## Matching a desired change in volume per atom within point defects in crystals that contain hafnium

From a pool of 12 point defects in crystals that contain hafnium, one candidate at a time is calculated with PBE+D3(BJ) in VASP 6.6.1, with the goal of finding a change in volume per atom of -1.37 % to within 0.09 %.

Previously computed values of the distance to the site's neighbours are collected for all candidates in the following table.

```
candidate   crystal structure                      defect  mean distance to neighbours (Å)
ZrHf3Se2S6                 Cm  Br-doped, cell of 24 atoms                            2.767
HfTaSe4                 P-6m2  Br-doped, cell of 24 atoms                            2.765
ZrHf2Se6                P-3m1  Ti-doped, cell of 36 atoms                            2.587
ZrHfSnSe6                P3m1  Sc-doped, cell of 36 atoms                            2.690
Hf3Te2Se4               P-3m1  As-doped, cell of 36 atoms                            2.624
HfSn3SeS7                  Pm  Al-doped, cell of 24 atoms                            2.482
Hf3Se2S4                P-3m1                    6.25% As                            2.664
Hf2SnTe6                P-3m1  Bi-doped, cell of 36 atoms                            3.037
HfTi4Se7S3               P3m1                     16.7% P                            2.464
HfPt2Te5Se               P3m1   I-doped, cell of 36 atoms                            2.795
ZrHfTeS3                 P3m1                    8.33% As                            2.676
Hf4TiSe10                C2/m                      25% Bi                            2.892
```

Among point defects in crystals that contain hafnium, previous calculations show that a larger distance to the site's neighbours generally accompanies a larger change in volume per atom. The selection is informed by this correlation.

For the first candidate, Sc-doped ZrHfSnSe6, the calculated change in volume per atom is -0.98 %.

Since the result lies above the target, the next candidate should have a smaller distance to the site's neighbours. The choice is Hf3Se2S4 with 6.25% As (2.664 Å), giving -0.79 %.

The result for Hf3Se2S4 with 6.25% As moved away from the target, contrary to the rule of thumb, indicating that the distance to the site's neighbours alone does not determine the outcome. The search therefore continues. With the value too high, a smaller distance to the site's neighbours is sought, and Ti-doped ZrHf2Se6 (2.587 Å) is selected. It returns -1.31 %.

The result agrees with -1.37 % within the tolerance, so this crystal is the one sought.